We determine at what biaxial strain in the (001) plane the in-plane stress of TaNb3 (Fm-3m) comes to 1.46 GPa within a tolerance of 0.30 GPa. The calculations are carried out with PET-OMAD-S in UPET 0.3.1. Runs are available at -2, -1, +1 and +2 % and at no other setting.

The search opens with a run at -2 %, which gives -3.34 GPa. As the current result is too low and more stretching needs more tensile stress, the search continues on the side this indicates, with -1 %. That run gives -1.44 GPa. A linear estimate based on the two latest runs puts the target near +0.5 %. Running at +1 %, the nearest available setting, we obtain 1.37 GPa. The target of 1.46 GPa is thus met within the tolerance, which concludes the search.